At which strain along [0001] under uniaxial stress does the uniaxial stress of LuAuGe (P6_3mc) reach 0.69 GPa, within 0.07 GPa? Calculations with MACE-MPA-0 in MACE 0.3.16 can answer this. Runs were possible at a fixed set of settings only. These were -1, -0.5, +0.5 and +1 %.

The first run is at −1 %. It gives −0.75 GPa. The current value is too low. Here the physics helps, since more stretching needs more tensile stress. The next setting is therefore +0.5 %. It gives 0.35 GPa.

Fitting a straight line to the last two runs gives about +0.96 %. So the next run is at +1 %. It gives 0.69 GPa. That is within the tolerance, and the search ends.